# Finding the share of In replaced by Al that gives InCuO2 (R-3m) a chosen band gap

At what share of In replaced by Al does the band gap of InCuO2 (R-3m) reach 0.89 eV, to within 0.08 eV? We answer this with calculations using r2SCAN in the unnamed plane-wave code. Only the settings 0, 33.3, 66.7 and 100 % are open to calculation, and no values in between can be tried.

Our first calculation is made at 100 %. It gives 2.25 eV. Starting at an end of the range gave a value that was too high. That leaves a single direction to search in, and the next choice is 33.3 %. It yields 1.08 eV. Right direction, not far enough. At 0 %, one step further, the result is 0.68 eV. Here the search cannot succeed. The target of 0.89 eV falls between the results for the adjacent settings 0 % and 33.3 %, and neither is within the tolerance. The nearer result belongs to 33.3 % and is 1.08 eV. A straight-line estimate puts the target at about 17 %.